### Locating the strain along [100] under uniaxial stress at which HfTi2CN2 (Imm2) reaches a set transverse strain

The aim is to find the strain along [100] under uniaxial stress at which HfTi2CN2 (Imm2) has a transverse strain of 0.231 %, to within 0.020 %. Calculations use PBEsol in VASP. We can run the calculation at -1, -0.5, +0.5 and +1 %, but not at any other setting.

A first run at +1 % yields −0.225 %. The value so far is too low. Since a crystal that is stretched in one direction usually shrinks across it, the next run moves to −0.5 %. It gives 0.114 %. A linear estimate from the last two runs puts the target near −1.02 %. We run at −1 %, the closest available setting, and obtain 0.227 %. That meets the target of 0.231 % within the tolerance. The search ends after three runs.